### Tuning the formation energy of Sb2AsTe2 (C2/m) by share of Te replaced by Se

I wanted to find the share of Te replaced by Se at which Sb2AsTe2 (C2/m) had a formation energy of -0.0977 eV/atom, to within 0.0070 eV/atom, and ran rev-vdW-DF2 calculations in VASP to find it. The calculations could only be run at 0, 25, 50, 75 and 100 %.

I started at 75 %, which gave -0.1317 eV/atom.

Too low, and one point was not enough to know the direction. A second run at 50 % gave -0.0970 eV/atom.

That was within the tolerance of the target, so the search stopped there.

For exactly -0.0977 eV/atom, interpolating between the runs gave a setting of about 50.5 %.